We look among 8 crystals that contain niobium for one with a volume per atom of 14.3 Å³, within 0.4 Å³. The candidates are calculated one after the other with PBEsol, using VASP. The mean atomic mass is already known for every candidate and is listed in the table below.

| candidate | structure | mean atomic mass (u) |
|---|---|---|
| TaNbCN | P-6 | 75 |
| Nb2Mo | I4/mmm | 94 |
| Nb4Bi2SbAs | Pc | 123 |
| KNbSe3 | R3m | 74 |
| Nb12Al2GaSn | Fm-3 | 85 |
| ZrNb3N4 | R-3m | 53 |
| Nb2CrWN4 | Amm2 | 60 |
| LiNbO2 | P6_3/mmc | 33 |

Within crystals that contain niobium, earlier calculations suggest that a higher mean atomic mass usually comes with a larger volume per atom. That tendency guides which candidate is tried next. Starting with LiNbO2, we obtain a volume per atom of 9.4 Å³. Since the value falls short of the target, the next candidate should have a higher mean atomic mass. This is Nb2CrWN4, at 60 u, which yields 9.9 Å³. The result is below the target. We therefore move to a higher mean atomic mass and take Nb12Al2GaSn (85 u), which gives 17.2 Å³. From the last two results, a straight line suggests a mean atomic mass of about 75 u. The remaining candidate closest to this is TaNbCN (75 u), giving 11.6 Å³. The search ends here without a match. Judging by the results so far and the rule that guided the search, the crystal sought should have a mean atomic mass between 75 u and 85 u, yet none of the candidates still untried falls in that range. The closest result was that of TaNbCN, at 11.6 Å³.